One at a time, 8 crystals of space group Pm-3m are calculated with r2SCAN in GPAW 26.7.0 until one reaches a Young's modulus of 61.0 GPa, within 5.0 GPa.

Earlier calculations provide these formation energies for the candidates:

```
candidate	formation energy (eV/atom)
Y3TlC	-0.6973
Sc3MnS4	-1.8705
CaSn3Se4	-0.8848
Ca3AsBr3	-2.1280
Sr3AsBr3	-2.1959
Ca3AsCl3	-2.3118
Sc3TlC	-0.8159
Ca3AsI3	-1.7841
```

For crystals of space group Pm-3m, earlier results show formation energy and Young's modulus mostly rising together. A higher formation energy therefore points to a higher Young's modulus.

First calculated is Sr3AsBr3: 51.6 GPa.

Too low, so the search moves to a higher formation energy and takes Ca3AsBr3 (-2.1280 eV/atom), which yields 62.8 GPa.

With this result, the crystal sought is found after two runs.